At which share of Se replaced by Te does CdSe (zinc blende) attain a volume per atom of 30.25 Å³, to within 0.30 Å³? This was determined from PET-MAD-S 1.6 calculations performed with UPET. Calculations are available only at the following settings: 0, 25, 50, 75 and 100 %.

The first setting, 50 %, gives a value of 32.01 Å³. The result is too high. Because one run does not reveal the trend, a further calculation at 75 % was carried out, giving 33.61 Å³. Drawing a straight line through the two most recent runs gives an estimate of about 23 %. The nearest setting available is 25 %, which yields 30.42 Å³. With the target of 30.25 Å³ reproduced within the tolerance, the search is complete.